## Which of the crystals of space group C2/m has the desired longitudinal speed of sound?

Here, 12 crystals of space group C2/m are candidates for a longitudinal speed of sound of 2.230 km/s, with a tolerance of 0.100 km/s. Their longitudinal speeds of sound are calculated singly with PBEsol, run in VASP 6.6.1, until one fits.

The following table gives the volume per atom for every candidate, taken from earlier calculations.

\begin{tabular}{lr}
\hline
candidate & volume per atom (Å³) \\
\hline
Mg2TiGeO6 & 9.412 \\
CaMg2Hg3O6 & 14.489 \\
Mg2ZnC3N6 & 10.714 \\
Ta2CdO6 & 13.335 \\
Mg3Sb2 & 25.821 \\
YScN2 & 12.804 \\
Li3In2CoO6 & 9.979 \\
MgV2O6 & 13.156 \\
KHgTe & 34.761 \\
Ca2BiSbO6 & 13.918 \\
CaCd2C3N6 & 13.455 \\
ZrHf3N4 & 11.443 \\
\hline
\end{tabular}

Earlier results for crystals of space group C2/m show that those with a larger volume per atom mostly have a lower longitudinal speed of sound, and this guides the choice among the candidates.

Calculated first, CaMg2Hg3O6 has a longitudinal speed of sound of 4.094 km/s. The last result lies above the target, which points to a crystal with a larger volume per atom. Mg3Sb2, at 25.821 Å³, produces 4.175 km/s. The result for Mg3Sb2 moved away from the target, against the rule of thumb, so the volume per atom is evidently not all that counts. The search continues. With the value above the target, KHgTe is chosen for its larger volume per atom of 34.761 Å³. Its result is 2.261 km/s. This crystal is therefore the one sought, and the search ends here.